Shear strain between [0001] and [11-20] as a handle on the mean nearest-neighbour distance of HfWN2 (P-6m2)

I looked for the shear strain between [0001] and [11-20] that brings the mean nearest-neighbour distance of HfWN2 (P-6m2) to 2.169 Å, within 0.004 Å, using LDA in SIESTA. For reference, the setup only allows runs at 0, +2.25, +4.5 and +6.75 %.

I started at +4.5 % and got 2.145 Å. The value is below the target, but a single run doesn't show the direction. A second run at 0 % gives 2.179 Å. Drawing a straight line through the last two results puts the target at roughly +1.3 %. The closest available setting, +2.25 %, gives 2.161 Å. No setting hits the target here. 0 % and +2.25 % are neighbours, and 2.169 Å lies between their results, but neither lands within the tolerance. The closest is +2.25 %, with 2.161 Å. A straight line between the two results reaches 2.169 Å at about +1.2 %.

All of the runs mentioned so far are collected here, oldest first:

| strain (%) | mean nearest-neighbour distance (Å) |
|---|---|
| 4.5 | 2.145 |
| 0 | 2.179 |
| 2.25 | 2.161 |